To find the biaxial strain in the (110) plane that brings the volume per atom of Ti5C2N3 (I4/mmm) to 9.61 Å³ within 0.01 Å³, runs with PBEsol in VASP are made at several settings. Runs could be performed at -1, -0.5, 0, +0.5 and +1 % and at no other settings.

Starting at 0 %, the value obtained is 9.53 Å³. Here the value was too low, and stretching a crystal usually gives it more volume. The next setting chosen on that basis was +1 %, giving 9.68 Å³.

Drawing a straight line through the last two results puts the target near +0.53 %, so the next run is at +0.5 %, the closest setting available. It gives 9.60 Å³. That result is within the tolerance, and no further runs were needed.